# Searching crystals of three elements for a chosen transverse speed of sound

This search goes through 13 crystals of three elements to find one with a transverse speed of sound of 3.6 km/s, within 0.1 km/s. The transverse speed of sound is calculated with PET-OMAD-S in UPET, one candidate at a time. From earlier calculations we already know the volume per atom of each candidate. The table lists them.

```
candidate         volume per atom (Å³)
Cd3Te2S (I-4m2)                  30.80
HfWO4 (P2_1)                     10.75
HfTaN (P4/nmm)                   14.15
HfTa6C7 (Immm)                   11.09
Hf5Nb2N7 (C2/m)                  11.16
Zr2HfN3 (Immm)                   11.64
Ta5Pt3Si8 (Pm)                   14.93
Sc2BiSb (P4/mmm)                 25.26
Zr2HfN3 (P-6m2)                  11.60
AgHF2 (R-3m)                     13.81
Ta3VC4 (Pmmm)                    10.48
TaNb3Se6 (Pm)                    19.56
VAlFe2 (Heusler)                 11.21
```

Here a trend helps: among crystals of three elements, a larger volume per atom mostly goes with a lower transverse speed of sound, according to earlier results. This guides which candidate to try next. We begin with HfTaN. Its calculated transverse speed of sound is 2.2 km/s. This is too low, so a crystal with a smaller volume per atom is taken next: Ta3VC4, with 10.48 Å³. It gives 3.6 km/s. This crystal matches the target, which ends the search after two runs.